The question is at which biaxial strain in the (010) plane the mean nearest-neighbour distance of WMoN2 (Imm2) reaches 2.158 Å, within 0.001 Å. I answered it with PBEsol calculations in VASP 6.6.1. We can run the calculations at -1.6, -0.8, 0, +0.8 and +1.6 % and at no other setting.

Starting at +1.6 %, the result is 2.172 Å. So far the value is too high. The next setting follows from the fact that stretching a crystal usually moves its atoms apart, which points to 0 %. Its result is 2.163 Å. The straight line through the two most recent points crosses the target at about −0.89 %. Running at −0.8 %, the nearest option, gives 2.158 Å. This is close enough to 2.158 Å, and the search ends after three runs.